Among 8 crystals of space group Pnma that contain oxygen, we seek one with a band gap of 4.781 eV to within 0.200 eV, calculating the band gap with GLLB-SC in GPAW 26.7.0 for one candidate at a time. All structures had been optimised with r2SCAN before the present calculations. Known values of the mean atomic mass for all candidates are summarised as follows.

| candidate | mean atomic mass (u) |
|---|---|
| MgSnO3 | 38 |
| KClO3 | 25 |
| NaTaO3 | 50 |
| KTaO3 | 54 |
| Ca2SiO4 | 25 |
| LiTaO3 | 47 |
| Mg2SiO4 | 20 |
| HfO2 | 70 |

For crystals of space group Pnma that contain oxygen, earlier data suggest that the band gap is mostly smaller where the mean atomic mass is higher, which is used to direct the search.

LiTaO3 is calculated first and gives 5.205 eV.

Since the result lies above the target, the next candidate should have a higher mean atomic mass. The choice is NaTaO3 (50 u), giving 4.647 eV.

This crystal therefore meets the criterion of 4.781 eV, and the search concludes after two runs.